For CsCSN (Pnma), the strain normal to the plane is to be brought to -0.70 %, within 0.07 %, by choice of biaxial strain in the (001) plane. Each run is a calculation with PBEsol in SIESTA. Only the following settings are available for calculation: -1, -0.5, +0.5 and +1 %.

Starting at -1 % gives 0.72 %. With the value too high, the next setting is chosen on the side indicated by physics: a crystal that is stretched in a plane usually gets thinner across it. This gives +0.5 %, with the result -0.34 %. Fitting a straight line to the last two runs gives roughly +1.01 %. The closest setting is +1 %, where the value is -0.68 %. The tolerance is met, so no further run is needed.